The question is which biaxial strain in the (100) plane gives Cu2HgSiTe3Se (Cm) a volume per atom of 27.75 Å³, within a tolerance of 0.06 Å³. Each step is a calculation with r2SCAN, carried out in VASP. Runs are available at 0, +1, +2 and +3 % and at no other settings.

The search begins at 0 %, where the result is 26.61 Å³. So far the result is too low. Physics offers a guide here: stretching a crystal usually gives it more volume. Following that hint, the next run uses +2 % and yields 27.34 Å³. A linear estimate from the last two runs points to roughly +3.1 %, so the next run uses the nearest available setting, +3 %, and yields 27.71 Å³. This result is close enough to the target of 27.75 Å³, and the search stops.